A crystal with a chosen volume per atom among crystals of four elements

Which of 13 crystals of four elements has a volume per atom of 10.37 Å³, within 0.80 Å³? Runs with revPBE+D3(BJ) in CP2K test one candidate at a time. Each candidate's mean atomic mass is already available:

| candidate | structure | mean atomic mass (u) |
|---|---|---|
| CaAlSiH | P3m1 | 24.04 |
| Ba2CaPbO | P4/mmm | 107.59 |
| SnPbAsP | R3m | 107.95 |
| LuAl2GaO6 | R3 | 39.47 |
| Ba2Ag2SeC | P-6m2 | 96.90 |
| GaB3PN3 | Pmm2 | 21.89 |
| In6Te2C3S | Cm | 84.35 |
| In5Cu3Sn3Sb | Amm2 | 103.55 |
| Rb2SnPbCl6 | P4/mmm | 70.95 |
| Hg2GeSnO5 | P3m1 | 74.72 |
| AlInAsP | P3m1 | 61.92 |
| Ca4BiSbO | I4mm | 72.44 |
| Cd2PbSe2S | I-4m2 | 103.67 |

Among crystals of four elements, a higher mean atomic mass mostly goes with a larger volume per atom, according to earlier results. We use this to choose the next candidate.

The first candidate, Ba2CaPbO, gives 30.20 Å³.

Too high. So the next candidate has a lower mean atomic mass. This is LuAl2GaO6, at 39.47 u. Result: 10.01 Å³.

The result is within the tolerance. This crystal is the answer. The search took two runs.